**A target density among crystals that contain oxygen**

We have 10 crystals that contain oxygen. We want one whose density is 5.82 g/cm³, give or take 0.20 g/cm³. Candidates are calculated one by one with BLYP+D3(BJ) in the unnamed code.

The known values of mean atomic mass for the candidates are as follows.

```
candidate                  mean atomic mass (u)
HfPbO3 (cubic perovskite)                    87
MgO (P6_3/mmc)                               20
MgO (rock salt)                              20
BaTiO3 (Amm2)                                47
CaO (rock salt)                              28
CdO (rock salt)                              64
Al2O3 (R-3c)                                 20
Sr3SnO (Pm-3m)                               80
ZnO (wurtzite)                               41
TiO2 (P4_2/mnm)                              27
```

We use a rule from earlier results for crystals that contain oxygen. A higher mean atomic mass usually comes with a higher density. This guides the choice.

We begin with CdO. It gives 7.99 g/cm³. This is above the target. Next comes ZnO, whose mean atomic mass is lower: 41 u. It gives 5.57 g/cm³. The last two results, joined by a straight line, point to a mean atomic mass of roughly 43 u. Next: BaTiO3 (47 u), result 5.93 g/cm³. BaTiO3 meets the target with 5.93 g/cm³. The search took three runs.